The task is to find, among 9 crystals of space group Immm, a crystal whose density is 6.60 g/cm³, with a tolerance of 0.10 g/cm³. Each candidate is calculated in turn using PBE in the unnamed code. For each candidate we already know the mean atomic mass, as listed below.

| candidate | mean atomic mass (u) |
|---|---|
| Zr | 91 |
| MgH2 | 9 |
| Hf3SiO8 | 58 |
| Be2Sb | 47 |
| In3SbTe2 | 120 |
| GaB2 | 30 |
| KGa2 | 60 |
| Al3Pd | 47 |
| ZrHfS3 | 73 |

Within crystals of space group Immm, earlier calculations suggest that a higher mean atomic mass usually comes with a higher density. That tendency guides which candidate is tried next. The first candidate is Be2Sb, whose density comes out as 4.69 g/cm³. As the result lies below the target, the next choice is ZrHfS3, with a higher mean atomic mass of 73 u. It gives 4.85 g/cm³. Since the value falls short of the target, the next candidate should have a higher mean atomic mass. This is Zr, at 91 u, which yields 6.63 g/cm³. This is the crystal that was sought, so the search stops after three runs.